The question addressed by these Tersoff calculations in LAMMPS 22 Jul 2025 is at which biaxial strain in the (001) plane the density of Si5C3 (P-43m) equals 2.922 g/cm³, within a tolerance of 0.009 g/cm³. Runs can be performed at -3, -1.5, 0, +1.5 and +3 %, and at no settings in between.

We start at -3 %, where the calculation yields 3.031 g/cm³. At this point the result is too high. It is known that stretching a crystal usually lowers its density. This points the search toward 0 %, where the value is 2.939 g/cm³. Moving on in the same direction, the next run at +1.5 % yields 2.894 g/cm³, as the previous step was not large enough. Both neighbouring settings, 0 % and +1.5 %, miss the tolerance, although the target of 2.922 g/cm³ lies between their results. The search therefore reports 0 % as the closest, with 2.939 g/cm³. Interpolating linearly between the two results gives an estimate of about +0.6 %.

The runs discussed above are summarized below, listed in the sequence in which they were made.

```
strain (%)  density (g/cm³)
-3                    3.031
0                     2.939
1.5                   2.894
```